Goal: find which of 12 crystals with the fluorite structure has a density of states near the Fermi level of 0.33 states/eV per atom, within 0.02 states/eV per atom. We calculate the density of states near the Fermi level one candidate at a time with r2SCAN in Quantum ESPRESSO. Before these calculations, all structures had been relaxed with PBE. Here is the mean atomic mass for every candidate, known before the search:

| candidate | mean atomic mass (u) |
|---|---|
| NiSi2 | 38.3 |
| CoMo2 | 83.6 |
| NbH2 | 31.6 |
| ScH2 | 15.7 |
| WSi2 | 80.0 |
| MoSi2 | 50.7 |
| ZrH2 | 31.1 |
| CoSi2 | 38.4 |
| TiH2 | 16.6 |
| TiSi2 | 34.7 |
| HfH2 | 60.2 |
| FeSi2 | 37.3 |

For crystals with the fluorite structure, past results show mean atomic mass and density of states near the Fermi level mostly rising together: a higher mean atomic mass, a higher density of states near the Fermi level. That steers the search.

HfH2 goes first and gives 0.41 states/eV per atom. The last result is above the target, so the search moves to a lower mean atomic mass. CoSi2, with 38.4 u, gives 0.33 states/eV per atom. That settles it: this is the crystal we were looking for.